How the share of Te replaced by S sets the formation energy of Sc2GeTe3Se (Imm2)

Using UPET with PET-OMAD-S, we search for the share of Te replaced by S at which the formation energy of Sc2GeTe3Se (Imm2) equals −0.9935 eV/atom to within 0.0200 eV/atom. Only the following settings can be computed: 0, 33.3, 66.7 and 100 %.

At 100 %, the first calculation yields −1.3507 eV/atom.

Since the first run sat at an extreme setting and gave too low a value, only one direction is left to search. The next run used 33.3 %. It gave −1.0074 eV/atom. This is within the tolerance, so the search ends here.